### A screen of point defects in crystals that contain rhodium by substitution energy

The task is to find, among 9 point defects in crystals that contain rhodium, one with a substitution energy of -0.76 eV, to within 0.10 eV. Each candidate is calculated separately with SevenNet-l3i5 in SevenNet. Values of the change in volume per atom for all candidates, known from earlier calculations, are given here.

```
candidate  crystal structure                                                                defect  change in volume (%)
Al4CuRh                 I422                                            Li-doped, cell of 24 atoms                  0.45
VRh                   P4/mmm                                            Mn-doped, cell of 32 atoms                 -0.34
RhO2                P4_2/mnm                                             N-doped, cell of 24 atoms                  0.73
ThRh2Si2              I4/mmm                                            Al-doped, cell of 25 atoms                  0.84
LaRh3B                 Pm-3m                                             P-doped, cell of 40 atoms                  1.64
Ti2Rh                 I4/mmm                                             V-doped, cell of 27 atoms                 -0.72
Pt2Rh              CdI2 type  Au-doped, +1.5% biaxial strain in the (0001) plane, cell of 27 atoms                  0.21
BaRh2            cubic Laves                                            Rb-doped, cell of 24 atoms                  0.04
Li4RhH4                 I4/m                                             F-doped, cell of 36 atoms                  2.02
```

To choose among the candidates, we use what earlier results for point defects in crystals that contain rhodium show: a larger change in volume per atom mostly comes with a lower substitution energy.

The first candidate is N-doped RhO2, with a substitution energy of 3.20 eV. Since the result lies above the target, we turn to a crystal with a larger change in volume per atom. This is P-doped LaRh3B, at 1.64 %, and it gives -0.82 eV. The search ends with this crystal, after two runs.